# A search among crystals of three elements for a chosen minimum direct gap

This section describes a search among 14 crystals of three elements for a minimum direct gap of 3.0 eV, allowing 0.2 eV. Candidates are calculated one at a time with HSE06 in VASP. The geometries entering these calculations come from an earlier relaxation with PBE. Before the search begins, the mean atomic mass is known for all candidates. The values are listed below.

| candidate | mean atomic mass (u) |
|---|---|
| SrMgF4 (P4/mmm) | 31 |
| LaScO3 (Pnma) | 46 |
| In2SbP (P-4m2) | 96 |
| Na2PtO6 (R-3) | 37 |
| Mg5Te2S3 (I-4m2) | 47 |
| Zn3Cd4Te7 (Imm2) | 110 |
| SiGe5P8 (Pm) | 46 |
| MoTeO6 (P4mm) | 40 |
| LiPSe2 (Cm) | 49 |
| AlGaO3 (R3c) | 29 |
| Ti2CO6 (C222) | 23 |
| YAlO3 (cubic perovskite) | 33 |
| Mg3ZnSe4 (Cmmm) | 57 |
| Si3GeSn2 (P3m1) | 66 |

For crystals of three elements, earlier results indicate that the minimum direct gap is mostly smaller where the mean atomic mass is higher. The choice of candidates follows this trend.

Our first calculation is for Si3GeSn2, and the result is 0.3 eV. Since the value is too low, we choose MoTeO6, which has a lower mean atomic mass of 40 u. The calculation yields 2.5 eV. If the value changed linearly with the mean atomic mass, the target would lie at about 34 u. Of the candidates still open, YAlO3 (33 u) is the closest, and it gives 5.0 eV. Drawing a straight line through the last two results, we expect the target near a mean atomic mass of 39 u. The closest remaining candidate is Na2PtO6 (37 u), which yields 3.0 eV. This crystal therefore meets the target of 3.0 eV within the tolerance, and the search ends after four runs.